At what strain along [1-100] under uniaxial stress would the band gap of BN (P6_3/mmc) reach 3.979 eV, within 0.010 eV? Calculations with LDA in FLEUR MaX-R8.1 were used to find out. The atomic positions and cells came from an earlier relaxation with r2SCAN+rVV10. Only a fixed set of settings was available for the simulations: 0, +1.2, +2.4 and +3.6 %.

The first run, at +1.2 %, gave 3.900 eV. That was too low, and a single run could not show which way to go, so a second run followed at 0 %. It gave 3.981 eV. The search stopped at 0 %, where the value of 3.981 eV met the target. It had taken two runs. The runs, interpolated, placed exactly 3.979 eV near +0.03 %.